At which share of Si replaced by Ge does the lattice parameter a of Si (diamond) come to 5.761 Å, give or take 0.010 Å? We answer this with PBE runs in VASP 6.6.1. The available settings are limited to 0, 25, 50, 75 and 100 %, and the answer must be sought among these.

First run at 25 %: 5.530 Å. Below target. A second run at 75 % should show the direction. It gives 5.672 Å. The last step helped but didn't reach the target. Next, 100 %, with 5.757 Å. That is within the tolerance, so the search stops here after three runs.